To see at which pressure MoS2 (P6_3/mmc) attains a maximum zone-centre phonon frequency without LO shift of 474 cm⁻¹, within 1 cm⁻¹, we run a sequence of calculations with PBE+D3(BJ) in VASP. The calculations are limited to a fixed set of settings, namely 0, 1.5, 3 and 4.5 GPa, and no values in between are available.

We begin at 0 GPa and obtain 469 cm⁻¹.

The first run used a setting at one end of the available range, and its value came out too low. Only settings on one side remain, so the next run uses 3 GPa. It gives 477 cm⁻¹.

If we draw a straight line through the last two points, it meets the target near 1.9 GPa. We take 1.5 GPa, the closest setting we have, and obtain 474 cm⁻¹.

This meets the target: at 1.5 GPa the value is 474 cm⁻¹, after three runs in all.